This section determines, by r2SCAN+D3(BJ) calculations in the unnamed plane-wave code, the biaxial strain in the (0001) plane for which the minimum direct gap of SrPtTeO6 (P312) is 2.851 eV, within 0.020 eV. The setting can take only the values -4.5, -3, -1.5 and 0 %, and no others are available for calculation.

At -1.5 %, the first run yields 3.020 eV.

With the value too high and the trend unknown, the next run is placed at -3 %, giving 3.189 eV.

A straight line through the last two runs reaches the target at about 0.0 %. The nearest available setting, 0 %, gives 2.846 eV.

This result lies within the tolerance, and the search ended.

A complete list of the runs, in the order in which they were made, is given in the table below.

\begin{tabular}{lr}
\hline
strain (\%) & minimum direct gap (eV) \\
\hline
-1.5 & 3.020 \\
-3 & 3.189 \\
0 & 2.846 \\
\hline
\end{tabular}